## Tuning the film height of GeSb2Te4 (single layer) by strain along a shortest lattice vector under uniaxial stress

Calculations with PET-OMat-S in UPET were used to determine at which strain along a shortest lattice vector under uniaxial stress the film height of GeSb2Te4 (single layer) came to 10.861 Å, within 0.010 Å. Only the settings 0, +1, +2 and +4 % were available for the runs.

The search began at +1 %, which gave 10.924 Å.

The value was too high. Since one run alone did not show which way to go, a second run followed at +2 %, giving 10.868 Å.

That value was close enough to 10.861 Å, and no further runs were made. In total the search took two runs.